Selecting from crystals of four elements by maximum zone-centre phonon frequency without LO shift

Among 12 crystals of four elements, we look for a maximum zone-centre phonon frequency without LO shift of 912 cm⁻¹ within 30 cm⁻¹, computing each candidate with vdW-DF-C09 in SIESTA. The following table gives the mean nearest-neighbour distance of the candidates, as obtained in earlier calculations.

<table>
<tr><th>candidate</th><th>mean nearest-neighbour distance (Å)</th></tr>
<tr><td>In2NiPdSn4 (P-3m1)</td><td>2.7098</td></tr>
<tr><td>MgPb2TeSe2 (P-3m1)</td><td>2.9845</td></tr>
<tr><td>ZrSnPb2O6 (P4mm)</td><td>2.1643</td></tr>
<tr><td>LiSbSeO (R3m)</td><td>2.4975</td></tr>
<tr><td>GaInCu2O4 (P-3m1)</td><td>1.9111</td></tr>
<tr><td>In3AgSb2Te2 (P-4m2)</td><td>2.8086</td></tr>
<tr><td>Li2ZnSnS4 (I-42m)</td><td>2.3788</td></tr>
<tr><td>PtSnSeS3 (P3m1)</td><td>2.5285</td></tr>
<tr><td>ZnGe2SnO7 (C2)</td><td>1.8306</td></tr>
<tr><td>MgGe2SnO7 (C2)</td><td>1.8361</td></tr>
<tr><td>Ga2InSbAs2 (P3m1)</td><td>2.5681</td></tr>
<tr><td>TaPb2BiO6 (Pmna)</td><td>2.1632</td></tr>
</table>

Among crystals of four elements, a larger mean nearest-neighbour distance has mostly gone together with a lower maximum zone-centre phonon frequency without LO shift in earlier results, and the search makes use of this. Candidate one is TaPb2BiO6, which yields 744 cm⁻¹. To raise the result, we pick GaInCu2O4, whose mean nearest-neighbour distance is smaller at 1.9111 Å. The calculation gives 723 cm⁻¹. Against the rule of thumb, GaInCu2O4 takes us further from the target, so the mean nearest-neighbour distance alone does not decide. The search goes on. To raise the result, we pick ZnGe2SnO7, whose mean nearest-neighbour distance is smaller at 1.8306 Å. The calculation gives 897 cm⁻¹. This crystal matches the target of 912 cm⁻¹, and the search stops after three runs.